This search looks among 10 crystals that contain indium for a minimum direct gap of 0.862 eV within 0.100 eV. Each candidate is calculated in turn with HSE06+D3 in VASP. Known values of mean atomic mass for the candidates are collected below.

| candidate | mean atomic mass (u) |
|---|---|
| In2Se3 (P-3m1) | 93 |
| NbInF8 (Amm2) | 36 |
| Ga7InTe3Se5 (P3m1) | 86 |
| InBi3S6 (R3m) | 93 |
| InSbS (C2/m) | 90 |
| In2Bi2Te3S3 (Pm) | 113 |
| InSe (R3m) | 97 |
| GaInS3 (Cmc2_1) | 56 |
| In2TeSe (P3m1) | 109 |
| InBr3 (C2/m) | 89 |

For crystals that contain indium, earlier results indicate that minimum direct gap mostly falls where mean atomic mass is higher. The search uses this to pick candidates.

1. For the first candidate, InBr3, the minimum direct gap comes out at 3.951 eV.
2. Since the result is above the target, In2TeSe is chosen next for its higher mean atomic mass of 109 u. Its result is 0.929 eV.

At 0.929 eV, In2TeSe lies within the tolerance, so the search ends after two runs.